The search is for one of 11 crystals of space group I-4 with a minimum direct gap of 2.191 eV, give or take 0.090 eV. Each candidate is calculated in turn with PBEsol+D3(BJ) in GPAW. The atomic positions and cell shapes come from an earlier relaxation with r2SCAN.

To guide the search, the mean atomic mass of each candidate is listed below:

| candidate | mean atomic mass (u) |
|---|---|
| Al4GaN5 | 25 |
| Al4GaSb5 | 79 |
| MgHg4S5 | 99 |
| Ga2CdSe4 | 81 |
| BeCd4Se5 | 85 |
| Al4GaP5 | 33 |
| ZnAlGaS4 | 41 |
| AlInCu2Te4 | 97 |
| MgZn4S5 | 45 |
| AgGeBO4 | 36 |
| Al4GaAs5 | 55 |

Past results for crystals of space group I-4 point the way, since a higher mean atomic mass in these crystals has mostly come with a smaller minimum direct gap.

The first candidate is ZnAlGaS4, with a minimum direct gap of 2.809 eV. The result is above the target, so we turn to a crystal with a higher mean atomic mass, namely Al4GaAs5 (55 u), which gives 1.624 eV. The linear estimate from the last two results is a mean atomic mass of about 48 u. That makes MgZn4S5, with 45 u, the nearest remaining match, and it gives 2.248 eV. With this result, the search is over: this is the crystal we wanted, found after three runs.